# Locating a chosen band gap within crystals of two elements

This section describes how I searched 10 crystals of two elements for a band gap of 5.234 eV (within 0.200 eV), computing the band gap for each candidate in turn with PBE+D4 in VASP. Prior to these calculations, the crystal structures were relaxed with PBE.

The mean atomic mass of each candidate is already known and is listed in the following table.

| candidate | mean atomic mass (u) |
|---|---|
| ZnO (P6_3mc) | 40.69 |
| CuO (P6_3mc) | 39.77 |
| SiO2 (P6_3/mmc) | 20.03 |
| BeSe (zinc blende) | 43.99 |
| ZnO (wurtzite) | 40.69 |
| SrSi2 (I4_1/amd) | 47.93 |
| Al2O3 (C2/m) | 20.39 |
| GaAu (Pnma) | 133.35 |
| Si3N4 (Fd-3m) | 20.04 |
| CdCu2 (P6_3/mmc) | 79.83 |

Earlier results for crystals of two elements show that those with a higher mean atomic mass mostly have a smaller band gap. I used this to guide the choice of the next candidate.

The band gap of GaAu, the first candidate, is 0.000 eV. To raise the result, I turned to BeSe, which has a lower mean atomic mass of 43.99 u. Its result is 2.664 eV. Since the result falls short of the target, the next candidate has a lower mean atomic mass. I took SiO2 (20.03 u) and obtained 5.288 eV. This crystal is therefore the one I was looking for.